The task is to find the biaxial strain in the (110) plane at which the band gap of Si5Ge3 (P-43m) reaches 1.47 eV, within 0.04 eV. Each run is a B3LYP calculation in VASP. These calculations start from structures relaxed with another method, PBEsol. The set of permitted settings is limited to -3, -2, -1 and 0 %.

At 0 %, the first run yields 1.71 eV. With the first run at an end of the range and its value too high, only one direction is left to explore. The workflow continues with −2 %: 1.37 eV. Drawing a straight line through the last two results puts the target near −1.4 %. The next run uses −1 % and gives 1.58 eV. Between −2 % and −1 % the result passes the target of 1.47 eV, but both values stay outside the tolerance and no further setting is available. The best result is 1.37 eV, at −2 %. A straight line through the two results reaches the target at about −1.5 %.